### Tuning the mean nearest-neighbour distance of Ga4SbAs3 (Cm) by strain along [001] under uniaxial stress

To pin down the strain along [001] under uniaxial stress at which Ga4SbAs3 (Cm) had a mean nearest-neighbour distance of 2.495 Å, within 0.001 Å, a series of r2SCAN runs was made in GPAW. Only a fixed set of settings was available for the simulations: -1.5, 0, +1.5 and +3 %.

Starting at 0 %, the calculation returned 2.483 Å.
The value so far was too low. Since stretching a crystal usually moves its atoms apart, the next run used +1.5 %, which gave 2.490 Å.
A straight line through the last two runs reached the target at about +2.6 %. The nearest available setting was +3 %, which gave 2.495 Å.
That was close enough to 2.495 Å, and the search ended after three runs.